We next determine the biaxial strain in the (001) plane that gives LaAlO3 (Imma) a density of 6.42 g/cm³, within 0.02 g/cm³, through a series of r2SCAN calculations in VASP 6.6.1. Runs are available at 0, +1.2, +2.4 and +3.6 % and at no other settings.

A first run at 0 % returns 6.53 g/cm³.

The value so far is too high. Since stretching a crystal usually lowers its density, the next run moved to +2.4 %, which gave 6.30 g/cm³.

The linear estimate based on the last two runs is about +1.1 %. Running at +1.2 %, the nearest setting on offer, gives 6.41 g/cm³.

This is within the tolerance of the target value, so the search ends here after three runs.